Which of 12 crystals that contain selenium has a mean nearest-neighbour distance of 2.54 Å, within 0.02 Å? We calculate the mean nearest-neighbour distance for one candidate at a time, with AM05 in VASP. The mean atomic mass is available for all candidates:

\begin{tabular}{lrr}
\hline
candidate & structure & mean atomic mass (u) \\
\hline
TiSn3Se2S6 & Cm & 62.86 \\
Cd4Se3S & Cm & 89.83 \\
InAgGeSe4 & I-4 & 87.31 \\
Y2MgSe4 & spinel & 74.00 \\
Pb2SeS & P4/mmm & 131.36 \\
BaZnSe2 & P3m1 & 90.16 \\
NbPSe4 & Cmmm & 73.29 \\
BeSe & zinc blende & 43.99 \\
Sn4TeSeS2 & Cmmm & 93.19 \\
Rh3Pb2Se2 & R-3m & 125.87 \\
Pb3TeSeS & P3m1 & 143.37 \\
LiAlSe2 & I-42d & 47.97 \\
\hline
\end{tabular}

In earlier results for crystals that contain selenium, the mean nearest-neighbour distance is mostly larger where the mean atomic mass is higher. This is used to pick candidates. We start with LiAlSe2. Its mean nearest-neighbour distance comes out as 2.44 Å. Since the value is too low, we pick TiSn3Se2S6, whose mean atomic mass is higher at 62.86 u. The result is 2.50 Å. A linear estimate from the last two results places the target near a mean atomic mass of 72.79 u. The closest remaining candidate is NbPSe4, at 73.29 u, which gives 2.52 Å. The target of 2.54 Å is met, and the search ends with this crystal.